## Bulk modulus of LiCl (rock salt) as a function of share of Li replaced by Na

Question: at which share of Li replaced by Na does the bulk modulus of LiCl (rock salt) reach 32.58 GPa, within 0.50 GPa? The answer is obtained from PBEsol calculations in VASP 6.6.1. Calculations are available only at 0, 25, 50, 75 and 100 %.

At 75 %, the calculation yields 27.46 GPa. The result lies below the target. To find out which way the value moves, a run at 25 % is made, giving 32.46 GPa. The target is reached at 25 % (32.46 GPa) in two runs.